At what biaxial strain in the (010) plane is the in-plane stress of Nb2Al3CuRu4 (Amm2) equal to -2.86 GPa, within 0.50 GPa? PET-MAD-S 1.6 calculations in UPET 0.3.1 give the answer. The search is limited to -1.6, -0.8, +0.8 and +1.6 %, as runs at other settings are not possible.

Starting at +0.8 % gives 2.37 GPa.

The current value is too high. It is known that more stretching needs more tensile stress. This points to -0.8 %, and the run there gives -2.53 GPa. The result lies within the tolerance, so no further run is needed.